The question is which of 10 crystals that contain gallium has a quasiparticle mass enhancement of 1.03, within 0.02. The quasiparticle mass enhancement is calculated with PBEsol+DMFT in w2dynamics, one candidate at a time. The underlying structures are those obtained from an earlier relaxation with r2SCAN. The DMFT results are for the paramagnetic state at 600 K.

The table below lists the candidates together with their maximum instantaneous d-shell moment, taken from earlier calculations.

| candidate | structure | max. instantaneous moment of a d shell (μB) |
|---|---|---|
| AlGaRu2 | P4/mmm | 1.44 |
| Ga2Co3GeSn | C2/c | 1.38 |
| LuGa5Co | P4/mmm | 1.35 |
| Ga4Co6GeSn3 | C2 | 1.38 |
| Al4GaCo5 | P4/mmm | 1.34 |
| Ti3Ga | Cu3Au type | 1.67 |
| GaMoO4 | Cmmm | 1.59 |
| GaNi4Ge3 | Im-3m | 0.96 |
| GaPd5P | P4/mmm | 0.75 |
| Sc3Al3Ga2Ni | P-62m | 0.99 |

The choice was guided by earlier results for crystals that contain gallium, in which a larger maximum instantaneous d-shell moment usually accompanied a larger quasiparticle mass enhancement.

1. For AlGaRu2, the first crystal calculated, the quasiparticle mass enhancement is 1.22.
2. This is too high, so a crystal with a smaller maximum instantaneous d-shell moment is taken next: Sc3Al3Ga2Ni, with a maximum instantaneous d-shell moment of 0.99 μB. It gives 1.02.

This crystal is therefore the one that was sought, and the search ended there.